Search log for Ni2P (P-62m): which share of P replaced by As gives a mean nearest-neighbour distance of 2.3623 Å, with a tolerance of 0.0050 Å? Each point is a PW91 calculation in VASP 6.6.1. Runs can be done at 0, 33.3, 66.7 and 100 % only.

First run at 66.7 %: 2.3026 Å. This falls short of the target, but a single result does not fix the direction, so the second calculation is placed at 33.3 %. It comes out at 2.3012 Å. Moving away from the target means going back. At 100 %, on the other side, the result is 2.3647 Å. That is within tolerance, so the search stops here. Exactly 2.3623 Å would correspond to about 98.7 %, interpolated between runs.